Worked exercise: screening crystals that contain molybdenum for a given formation energy

The exercise asked which of 15 crystals that contain molybdenum had a formation energy of -0.86 eV/atom, within 0.03 eV/atom. The formation energy was calculated with rev-vdW-DF2 in VASP, one candidate at a time. From earlier calculations, the volume per atom was available for all candidates, as shown here.

\begin{tabular}{lr}
\hline
candidate & volume per atom (Å³) \\
\hline
WMo3Te7Se (Pm) & 25.072 \\
ReMo3Se8 (Pmm2) & 20.375 \\
ReMoSe4 (R3m) & 20.372 \\
Mo4Te3Se5 (Pm) & 22.429 \\
ReMoSn2S8 (P3m1) & 20.094 \\
VMo3Te7S (P3m1) & 24.188 \\
VWMo2S8 (Pmm2) & 17.629 \\
TaMoSe4 (C2/m) & 21.201 \\
MoSnS4 (P-3m1) & 20.153 \\
TaMo3Te5Se3 (P3m1) & 23.740 \\
TaMoS4 (P-6m2) & 18.622 \\
MoSeS (P-3m1) & 18.922 \\
NbMoSe4 (P-6m2) & 21.183 \\
Nb2ReMoS8 (Pmm2) & 18.255 \\
WMoTe2Se2 (P3m1) & 22.814 \\
\hline
\end{tabular}

For crystals that contain molybdenum, earlier results indicated that a larger volume per atom mostly went with a higher formation energy. We used this to choose among the candidates. The first candidate was TaMo3Te5Se3, whose formation energy came out as -0.39 eV/atom. Since the last result was too high, a candidate with a smaller volume per atom was taken. For ReMoSn2S8 (20.094 Å³), -0.39 eV/atom was obtained. Being too high, the result led to the choice of VWMo2S8, a crystal with a smaller volume per atom of 17.629 Å³, which yielded -1.02 eV/atom. The linear estimate from the last two runs was a volume per atom of about 18.255 Å³. Among the crystals left, Nb2ReMoS8, at 18.255 Å³, was nearest, and its calculation gave -0.98 eV/atom. The value lay below the target, so the search moved to a larger volume per atom. For MoSeS, with 18.922 Å³, the calculation gave -0.85 eV/atom. The value was close enough to -0.86 eV/atom, and the search stopped with this crystal.